Density of GaIn5P6 (P3m1) as a function of biaxial strain in the (0001) plane

At which biaxial strain in the (0001) plane does the density of GaIn5P6 (P3m1) equal 4.55 g/cm³, within 0.01 g/cm³? PBEsol calculations in Quantum ESPRESSO 7.5 are used to answer this. Runs are available at -2, -1, 0, +1 and +2 % and at no intermediate or further settings.

A first run at 0 % results in 4.68 g/cm³.

It is known that stretching a crystal usually lowers its density. With the current value too high, this points to +2 % as the next setting. The run gave 4.55 g/cm³. Since this is close enough to 4.55 g/cm³, the search is complete.